Which biaxial strain in the (10-10) plane gives Cr2AlC (P6_3/mmc) a density of states near the Fermi level of 0.727 states/eV per atom, within 0.004 states/eV per atom? Runs with r2SCAN in VASP settle it. The search is limited to 0, +1, +2 and +3 %, as runs at other settings are not possible.

A run at +2 % yields 0.780 states/eV per atom.

The value is above the target. With one run the direction is unknown, so a second run follows at +1 %. It gives 0.752 states/eV per atom.

The last two results, joined by a straight line, hit the target at about +0.1 %. A run at 0 %, the nearest setting, gives 0.725 states/eV per atom.

That result is close enough to 0.727 states/eV per atom. The search stops after three runs.